**Matching a required effective hole mass among crystals of four elements**

Here the task is to find, among 8 crystals of four elements, a crystal with an effective hole mass of 2.20 mₑ, within 0.05 mₑ. The effective hole mass is calculated in SIESTA 5.4.2 with LDA, candidate by candidate. Before these calculations, the structures were relaxed with PBE. The minimum direct gap of every candidate is known from previous calculations and is collected in the following table.

| candidate | structure | minimum direct gap (eV) |
|---|---|---|
| ZrHfGe2O8 | I-4m2 | 3.73 |
| HfSi2SnO8 | I-4m2 | 2.28 |
| BaZrAl2O6 | P4/mmm | 2.04 |
| YMg4NbO8 | I-4 | 3.02 |
| ZrSi2GeO8 | P2/m | 1.22 |
| ScInCdO4 | Imma | 1.78 |
| YAlIn2N4 | Cm | 0.93 |
| YAlGaN3 | P3m1 | 2.00 |

Earlier results for crystals of four elements show that those with a larger minimum direct gap mostly have a larger effective hole mass. This relation guides the choice among the candidates.

1. The calculation for the first candidate, YAlGaN3, yields 1.03 mₑ.
2. The result is too low. The next candidate therefore has a larger minimum direct gap: YMg4NbO8, at 3.02 eV, which gives 3.71 mₑ.
3. The last two results, joined by a straight line, point to a minimum direct gap of about 2.45 eV. The next candidate is HfSi2SnO8, whose minimum direct gap of 2.28 eV comes closest, and it gives 2.19 mₑ.

The result agrees with 2.20 mₑ within the tolerance, which identifies this crystal as the one sought.